Out of 15 crystals that contain titanium, I looked for one with a degree of spin polarisation near the Fermi level of 87.9 %, within 4.0 %. Each candidate was calculated in turn using PBEsol in VASP 6.6.1. The table below lists the mean nearest-neighbour distance of each candidate, taken from earlier calculations.

| candidate | mean nearest-neighbour distance (Å) |
|---|---|
| TiMnGa2 (Cmmm) | 2.637 |
| TiCo3C (Pm-3m) | 2.010 |
| BaTi2Sb2S (P4/mmm) | 2.677 |
| Ti3Ta2Co4Cu (P4mm) | 2.564 |
| TiCrB3 (Cmcm) | 1.935 |
| Cs2HfTiBr6 (P-3m1) | 2.882 |
| La2TiGaO6 (P4/mmm) | 2.096 |
| TiCo (P-3m1) | 2.521 |
| TiAg (CsCl type) | 2.798 |
| Ba2TiVO6 (P4/mmm) | 2.119 |
| Gd2TiN3 (Immm) | 2.255 |
| TiVO4 (I-4m2) | 1.910 |
| TiMnPb2O6 (P4/mmm) | 2.070 |
| Ca2TiCrO6 (P4/mmm) | 2.037 |
| Ti2SnPbO6 (Pmm2) | 1.972 |

Previous results indicate that, for crystals that contain titanium, those with a larger mean nearest-neighbour distance tend to have a lower degree of spin polarisation near the Fermi level. I used this to select the candidates.

1. I began with Ba2TiVO6, which gives 37.8 %.
2. As this is too low, a crystal with a smaller mean nearest-neighbour distance was needed, and TiVO4, at 1.910 Å, gives 89.9 %.

This is close enough to 87.9 % to meet the tolerance, so this crystal is the one that was wanted.